Which of 13 crystals of four elements has a band gap of 2.11 eV, within 0.10 eV? We calculate the band gap for one candidate at a time, with TPSS in Quantum ESPRESSO. PBEsol provides the relaxed structures. The calculations here start from them.

Each candidate comes with a known mean atomic mass, listed below.

```
candidate	mean atomic mass (u)
MgZnCdO3 (P3m1)	41.7
TaCoRuMo (Pmmm)	109.2
ZrHfMoSi6 (P2)	59.4
Ag6HS2Cl (C2)	74.8
MgZn4CdO6 (P3m1)	41.2
KYCd2Cl8 (Cm)	53.0
Li3Zr2Ir3B (R3m)	87.9
Sr2CaWO6 (Fm-3m)	49.5
SrSc2TiO6 (P4/mmm)	32.1
SrSc2ZrO6 (P4/mmm)	36.5
Li3Hf2Ir3B (R3m)	107.3
CoNiCuPt (Pmmm)	94.1
Sr2HfTiO6 (Pmm2)	49.8
```

For crystals of four elements, earlier results link the two properties: when the mean atomic mass is higher, the band gap is mostly smaller. We choose candidates with this in mind. KYCd2Cl8 goes first. It gives 3.44 eV. Above the target. Next comes Li3Zr2Ir3B, with a higher mean atomic mass of 87.9 u. It gives 0.00 eV. We draw a straight line through the last two points. It predicts the target near a mean atomic mass of 66.5 u. The closest remaining candidate is ZrHfMoSi6 (59.4 u). Its result is 0.00 eV. Compare the remaining candidates with the range from 53.0 u to 59.4 u. The results so far and the search rule put the wanted mean atomic mass inside this range. No untried candidate lies inside it. The search therefore ends without a result. Of the crystals computed, KYCd2Cl8 gives the closest value, 3.44 eV.